For SrS (rock salt), which pressure gives a density of 3.715 g/cm³, within 0.020 g/cm³? We answer this with calculations in VASP 6.6.1, using r2SCAN. Runs are possible at 0, 2, 4, 6 and 8 GPa and at no other settings.

Starting at 0 GPa, we obtain 3.595 g/cm³. The current value is too low. It is known that pressure raises the density, so the appropriate next step is 2 GPa, for which the value is 3.724 g/cm³.

Since this is close enough to 3.715 g/cm³, the search ends at this point. To reach 3.715 g/cm³ exactly, interpolation between the runs suggests a setting of about 1.86 GPa.